This section searches 10 crystals with the zinc-blende structure for one with a band gap of 1.04 eV. A deviation of 0.07 eV is allowed. Each candidate is calculated separately with r2SCAN+rVV10 in the unnamed code.

For all candidates, the mean atomic mass is already available. The following table lists it.

| candidate | mean atomic mass (u) |
|---|---|
| PtGe | 133.86 |
| ZrC | 51.62 |
| ZnO | 40.69 |
| SiC | 20.05 |
| MgS | 28.18 |
| BSb | 66.28 |
| SnC | 65.36 |
| TaC | 96.48 |
| SiGe | 50.36 |
| GeC | 42.32 |

Earlier results for crystals with the zinc-blende structure show a trend. Those with a higher mean atomic mass mostly have a smaller band gap. We use this to guide the choice.

First, GeC is calculated. The result is 1.85 eV. This is too high. The next choice is SnC, which has a higher mean atomic mass of 65.36 u. Its result is 0.99 eV. The result lies within the tolerance. This crystal is the answer, found after two runs.